Task: find the biaxial strain in the (001) plane at which the mean nearest-neighbour distance of ZrCu (Cm) reaches 2.6600 Å, within 0.0006 Å. Calculations with PBE in GPAW answer this. The available settings are limited to -0.75, 0, +0.75 and +1.5 %. No other values can be run.

Run 1 is at 0 %: 2.6539 Å. Stretching a crystal usually moves its atoms apart. As the value is too low, +1.5 % is the next setting to try. It gives 2.6654 Å. A straight line through the last two runs reaches the target near +0.80 %. The nearest available setting, +0.75 %, gives 2.6597 Å. The target is met within the tolerance, which ends the search.